# Biaxial strain in the (100) plane as a control of the in-plane stress in NbFeSe4 (Cm)

For NbFeSe4 (Cm), we seek the biaxial strain in the (100) plane giving an in-plane stress of 0.69 GPa, with a tolerance of 0.20 GPa, from PBE+D3(BJ) calculations carried out in the unnamed code. Calculations are available only at -1, -0.5, +0.5 and +1 %.

The first run, at −0.5 %, gives −0.86 GPa.

The value so far is too low. Since more stretching needs more tensile stress, the next run used +0.5 %, which gave 0.83 GPa.

The value of 0.83 GPa at +0.5 % meets the target. In total, two runs were needed.

An interpolation between the runs puts the setting for exactly 0.69 GPa at about +0.417 %.